The maximum zone-centre phonon frequency without LO shift is to be calculated, candidate by candidate, for 13 crystals that contain zirconium until one matches 340 cm⁻¹ within 20 cm⁻¹. All runs use MACE-MPA-0 in MACE.

The table lists the mean nearest-neighbour distance for every candidate, taken from previous calculations.

| candidate | mean nearest-neighbour distance (Å) |
|---|---|
| ZrNbPb2O6 (Pmm2) | 2.109 |
| Zr3Ti3C4 (P3m1) | 2.186 |
| LiZr2BiO6 (P4/mmm) | 2.239 |
| ZrSe2 (fluorite) | 2.853 |
| ZrTi2Pb3O9 (P-3m1) | 2.113 |
| ZrHfNb2O8 (C2/m) | 2.083 |
| Zr2V3N5 (R-3m) | 2.137 |
| ZrHfTaN3 (P-3m1) | 2.240 |
| ZrNbSiGe (Pmmm) | 2.682 |
| ZrMoN (P3m1) | 2.158 |
| Ca2ZrTiO6 (Pmm2) | 2.010 |
| ZrTiO4 (C2/m) | 1.932 |
| Zr5Al2C3 (R-3m) | 2.440 |

Guided by earlier results for crystals that contain zirconium, in which the maximum zone-centre phonon frequency without LO shift is mostly lower where the mean nearest-neighbour distance is larger, the search proceeds accordingly. The search begins with ZrTi2Pb3O9. Its calculated maximum zone-centre phonon frequency without LO shift is 799 cm⁻¹. Too high: the next candidate needs a larger mean nearest-neighbour distance. ZrSe2, at 2.853 Å, yields 133 cm⁻¹. The last two results, joined by a straight line, point to a mean nearest-neighbour distance of roughly 2.623 Å. ZrNbSiGe, with 2.682 Å, is nearest among those left and returns 269 cm⁻¹. The result falls short of the target. We turn to Zr5Al2C3, whose mean nearest-neighbour distance is smaller at 2.440 Å, and obtain 589 cm⁻¹. The search ends without a match. The results so far and the guiding rule place the wanted crystal at a mean nearest-neighbour distance between 2.440 Å and 2.682 Å, yet no untried candidate lies in that interval. The closest result, 269 cm⁻¹, belongs to ZrNbSiGe.